Finding the biaxial strain in its plane that gives Bi2BrClO2 (single layer) a chosen mean nearest-neighbour distance

For Bi2BrClO2 (single layer), the mean nearest-neighbour distance is to reach 2.554 Å, within 0.002 Å. The biaxial strain in its plane needed for this is found with LDA calculations in CP2K. The available runs are limited to -2, -1, 0, +1 and +2 %.

A first run is made at −1 %. The result is 2.562 Å. So far the value is too high. It is known that stretching a crystal usually moves its atoms apart. The search therefore moves to −2 %, which gives 2.553 Å. With this, the target is reached. Two runs were needed in total. Between the runs, an interpolation gives −1.89 % as the setting for exactly 2.554 Å.